We calculate the ionisation energy of 14 films with (11-20) faces one by one with PBEsol in GPAW until one lands within 0.050 eV of 4.770 eV.

Earlier calculations supply the band gap for every candidate. The table collects these values.

```
candidate,crystal structure,film,band gap (eV)
NaBiTe2(11-20),R3m,7.9 Å,0.958
MgZn2SeS2(11-20),P3m1,7.8 Å,2.478
MgSnPbSe3(11-20),P3m1,8.3 Å,1.122
AlAs(11-20),wurtzite,8.1 Å,1.621
CdTe(11-20),wurtzite,11.5 Å,1.507
In3SbAsP(11-20),P3m1,8.7 Å,0.888
Li2Ga2S3O(11-20),–,"8 Å, O at the surface",2.203
AlBN2(11-20),P3m1,10.0 Å,2.626
InSb(11-20),wurtzite,4.6 Å,1.318
In2CS(11-20),P3m1,5.7 Å,0.199
GaInAs2(11-20),P3m1,4.1 Å,1.696
AlInO3(11-20),R3m,8.1 Å,1.607
AlInSbAs(11-20),R3m,8.7 Å,0.899
Si2GeC(11-20),P6_3mc,8.6 Å,0.161
```

Earlier results for films with (11-20) faces show that a larger band gap mostly goes with a higher ionisation energy. This guides the choice of the next candidate. Starting with In3SbAsP(11-20), we obtain 4.873 eV. Too high. The next choice is In2CS(11-20), with a smaller band gap of 0.199 eV, and it returns 4.770 eV. This crystal meets the target of 4.770 eV, so the search ends after two runs.